Here the biaxial strain in the (001) plane is varied until the calculated Fermi velocity of NbMoN2 (Pmm2) lies within 0.020 ×10⁵ m/s of 4.379 ×10⁵ m/s. All runs use optB88-vdW in VASP. Runs are possible only at the following settings: -3.6, -2.4, -1.2 and 0 %.

The search begins at -1.2 %, where the calculation gives 4.345 ×10⁵ m/s. As the result is too low and the direction of change is not yet known, the workflow tries 0 % next and obtains 4.251 ×10⁵ m/s. Since the last change moved the value away from the target, the setting is taken to the other side, to -2.4 %. The result there is 4.424 ×10⁵ m/s. Because the results for the neighbouring settings -2.4 % and -1.2 % bracket the target of 4.379 ×10⁵ m/s without either lying within the tolerance, no setting is selected. The nearer one is -1.2 %, which gives 4.345 ×10⁵ m/s. A straight line through both results meets the target at approximately -1.7 %.

All of these runs are collected in the following table, in the sequence in which they were carried out.

| strain (%) | mean Fermi velocity (×10⁵ m/s) |
|---|---|
| -1.2 | 4.345 |
| 0 | 4.251 |
| -2.4 | 4.424 |